Among 9 crystals that contain tin, we want one whose minimum direct gap is 0.64 eV, within 0.07 eV. The minimum direct gap comes from PBE calculations in GPAW, one crystal at a time.

The table below lists the known mean atomic mass of each candidate.

| candidate | mean atomic mass (u) |
|---|---|
| Zn3Sn5SeS7 (P3m1) | 68.32 |
| HfSn3O8 (P2/m) | 55.22 |
| SnSiO4 (I4_1/amd) | 35.13 |
| RbTlSn2I6 (P4/mmm) | 128.87 |
| HfSnO4 (Pnc2) | 60.20 |
| MgHg3Sn2Se8 (C2) | 106.80 |
| SrMg2SnH8 (P-3m1) | 21.92 |
| WSiSnO6 (R3) | 47.40 |
| ScTaSn2O6 (Pmm2) | 55.93 |

This rule holds for crystals that contain tin in earlier results: if the mean atomic mass is higher, the minimum direct gap is mostly smaller. It guides the search.

The first candidate is SrMg2SnH8. The calculation gives 1.89 eV.

The result is too high, so we go to a higher mean atomic mass. The next candidate is Zn3Sn5SeS7 (mean atomic mass 68.32 u). We get 0.65 eV.

This matches the target of 0.64 eV. The search ends here.